Target: Young's modulus of 159.73 GPa, tolerance 9.00 GPa, among 10 crystals of space group P4/mmm. Young's modulus is computed per candidate, using PBEsol in VASP 6.6.1.

Earlier calculations supply volume per atom for all candidates, listed below.

```
candidate	volume per atom (Å³)
BaSr2Hf3O9	13.940
TaCo2Rh	12.499
HfZn2Ge	15.805
Mn2CoNi	11.523
TaNbP2	15.796
Al2NiPt	13.024
RbScHf2O6	14.685
HfNbN2	10.908
Tl3I2Br	33.576
K3Ta2NbO9	12.693
```

Earlier results on crystals of space group P4/mmm show a trend: where volume per atom is larger, Young's modulus is mostly lower. Candidates are chosen with this in mind.

Starting with K3Ta2NbO9, the Young's modulus comes out as 312.34 GPa. Result too high. Next candidate HfZn2Ge, volume per atom 15.805 Å³, larger than before. Result 153.30 GPa. This crystal is the one the search was looking for.